**Finding the strain along a shortest lattice vector under uniaxial stress that gives WMoS4 (single layer) a chosen band gap**

Using SCAN in GPAW, I searched for the strain along a shortest lattice vector under uniaxial stress at which WMoS4 (single layer) has a band gap of 1.840 eV, with a tolerance of 0.009 eV. The geometries come from an earlier relaxation with PBE. Because the available runs cover just -1.5, -0.75, 0, +0.75 and +1.5 %, the question can only be answered to the resolution of these settings.

At 0 %, the first calculation gives 1.778 eV. The value is below the target, but with only one result the direction is unclear, so I tried -0.75 % next, which gives 1.811 eV. A linear estimate from the last two runs puts the target at roughly -1.41 %, so the next run was at -1.5 %, the closest setting available. It gives 1.836 eV. Since this is within the tolerance, the search stopped at this point, having taken three runs.

A summary of each run, in the sequence in which they were made, is given in the table below.

```
strain (%)	band gap (eV)
0	1.778
-0.75	1.811
-1.5	1.836
```